The aim is to identify the biaxial strain in the (0001) plane for which Ti3Al3C5 (P6_3/mmc) exhibits a mean nearest-neighbour distance of 2.044 Å within 0.003 Å. The calculations employ r2SCAN as implemented in VASP. In the present work, only the settings -1, 0, +1 and +2 % were accessible to calculation.

At +1 %, the first result is 2.065 Å. The value obtained so far is too high. Since stretching a crystal usually moves its atoms apart, the next run used 0 %, which gave 2.052 Å. A straight line through the last two runs reaches the target at approximately −0.6 %. The nearest available setting, −1 %, gives 2.039 Å. No available setting meets the target of 2.044 Å within the tolerance. The adjacent settings −1 % and 0 % bracket it, and the nearer result is that of −1 %, namely 2.039 Å. A straight line between the two results would reach the target near −0.6 %.